This section describes how I searched 8 crystals of space group R-3m for a heat capacity at 300 K of 24.9 J/(K·mol of atoms) (within 0.3 J/(K·mol of atoms)), computing the heat capacity at 300 K for each candidate in turn with PBEsol in VASP. The table below gives the known mean atomic mass for every candidate.

```
candidate  mean atomic mass (u)
NaYSe2                       67
TiAl2B6                      19
NaYS2                        44
KBiS2                        78
ZrAl2B6                      23
LiBiSe2                      93
NaYO2                        36
CdPbSe2                     119
```

Among crystals of space group R-3m, a higher mean atomic mass has mostly gone with a higher heat capacity at 300 K in earlier results, and I chose candidates accordingly.

The heat capacity at 300 K of NaYS2, the first candidate, is 23.7 J/(K·mol of atoms).

Because this is too low, I picked NaYSe2 next, with a higher mean atomic mass (67 u). The calculation yields 24.5 J/(K·mol of atoms).

The last two results, joined by a straight line, point to a mean atomic mass of about 78 u. Among those left, KBiS2 is closest, at 78 u. It yields 24.5 J/(K·mol of atoms).

To raise the result, I turned to LiBiSe2, which has a higher mean atomic mass of 93 u. Its result is 25.0 J/(K·mol of atoms).

LiBiSe2 meets the target with 25.0 J/(K·mol of atoms), after four runs.